A series of rev-vdW-DF2 calculations with VASP was used to identify the biaxial strain in the (010) plane at which the minimum direct gap of BN (Fmm2) comes to 4.604 eV, within 0.010 eV. Calculations are available only at the following settings: -1.5, -0.75, 0, +0.75 and +1.5 %.

We began at 0 %, which yields 4.497 eV. This lies below the target. A second run at -0.75 %, needed to determine the direction of change, yields 4.553 eV. A straight line through the last two runs reaches the target at about -1.43 %. The nearest available setting, -1.5 %, gives 4.609 eV. With the target of 4.604 eV reproduced within the tolerance, the search is complete.